The biaxial strain in the (0001) plane at which HgPbTe2 (R3m) reaches a chosen minimum direct gap

Using GLLB-SC in GPAW, we calculate the minimum direct gap of HgPbTe2 (R3m) at several values of the biaxial strain in the (0001) plane until it reaches 0.98 eV, within 0.02 eV. The geometries were taken from an earlier relaxation with r2SCAN+D3(BJ), a method different from the one used here. Here the available settings are 0, +1.2, +2.4 and +3.6 %, and results exist for no others.

Starting at 0 %, the result is 1.11 eV. We started at one end of the available settings, and the value there is too high. Only the settings on the opposite side can help, so the next run uses +2.4 % and yields 0.82 eV. Taking the last two runs as points on a straight line puts the target at roughly +1.1 %. Running at +1.2 %, as near to that as the settings allow, gives 0.97 eV. The result agrees with 0.98 eV to within the tolerance, and no further runs are needed.

In order of execution, the runs just described are summarised below.

```json
[
  {"strain (%)": 0, "minimum direct gap (eV)": 1.11},
  {"strain (%)": 2.4, "minimum direct gap (eV)": 0.82},
  {"strain (%)": 1.2, "minimum direct gap (eV)": 0.97}
]
```